Aim: a crystal among 9 crystals of space group Cm with an effective hole mass of 1.4 mₑ, within 0.1 mₑ. Method: r2SCAN in GPAW 26.7.0, one candidate at a time. For each candidate the band gap is available from earlier calculations and is listed here.

<table>
<tr><th>candidate</th><th>band gap (eV)</th></tr>
<tr><td>TaNbAl2O8</td><td>4.1</td></tr>
<tr><td>ZrSi2SnSO7</td><td>2.3</td></tr>
<tr><td>Al2GaBAs4</td><td>0.5</td></tr>
<tr><td>Zn2BeHg3S6</td><td>1.0</td></tr>
<tr><td>MgSnS3</td><td>1.2</td></tr>
<tr><td>Ge4Sn4Te7Se</td><td>0.4</td></tr>
<tr><td>Zn2CdHgS4</td><td>1.3</td></tr>
<tr><td>NaLiY2Te4</td><td>1.2</td></tr>
<tr><td>MgZn6CdO8</td><td>1.3</td></tr>
</table>

In earlier results for crystals of space group Cm, the ones with a larger band gap have mostly shown a larger effective hole mass. This guides which candidate I try next.

1. My first calculation is for MgZn6CdO8. It gives 0.8 mₑ.
2. Since the result falls short of the target, I choose ZrSi2SnSO7, with a larger band gap of 2.3 eV. It yields 1.4 mₑ.

The result is close enough to 1.4 mₑ, so this crystal is my answer.